Which of 10 films that contain oxygen has an electron affinity of 4.5 eV, within a tolerance of 0.2 eV? To answer this, the electron affinity is computed for each candidate in turn with PBE in Quantum ESPRESSO 7.5. Structural relaxation preceded these calculations and was performed with PBEsol.

Previous calculations have established the band gap of each candidate, and these values are summarized in the table.

```
candidate,crystal structure,film,band gap (eV)
Ta2O5(100),Pmmn,9.6 Å,2.401
Ge3S2O4(101),–,"7 Å, S at the surface",1.088
K2HgO2(100),I4/mmm,7.8 Å,1.273
Sn3Se2O4(001),–,"8 Å, Se at the surface",0.668
BeO(10-10),wurtzite,7.0 Å,5.595
ZrGeO4(100),I-4m2,5.7 Å,2.701
Al2SiO5(001),Cmcm,9.1 Å,5.215
HfSiO4(100),P4/nbm,10.1 Å,4.142
Sn3S2O4(001),–,"8 Å, S at the surface",0.865
SnO2(0001),P3_121,10.4 Å,1.852
```

Earlier results for films that contain oxygen show that those with a larger band gap mostly have a smaller electron affinity, and this tendency guides the choice of candidates.

For SnO2(0001), the first candidate, the electron affinity is found to be 5.5 eV.

Because this value is above the target, the next calculation concerns ZrGeO4(100), whose band gap is larger, at 2.701 eV. It returns 3.6 eV.

Joining the last two results by a straight line indicates a band gap of roughly 2.299 eV for the target. The nearest remaining candidate is Ta2O5(100) (2.401 eV), which gives 3.7 eV.

The search ended without a match. The results obtained and the rule that guided the search indicate that the sought crystal would have a band gap between 1.852 eV and 2.401 eV, yet none of the remaining candidates falls within that range. The closest result was that of Ta2O5(100), at 3.7 eV.